At which pressure does the lattice parameter a of InP (zinc blende) reach 5.8525 Å, within 0.0100 Å? We answer this with calculations using PET-MAD-S 1.6 in UPET 0.3.1. Only the settings 0, 2, 4 and 8 GPa can be used for the runs, so we have to pick from this list.

Our first run is at 0 GPa. It gives 5.9038 Å. So far the value is too high. Here some physics helps: pressure usually shortens the lattice parameters. Following that, we try 2 GPa and get 5.8467 Å. We have hit the target of 5.8525 Å closely enough, so no more runs are needed. In total the search took two runs.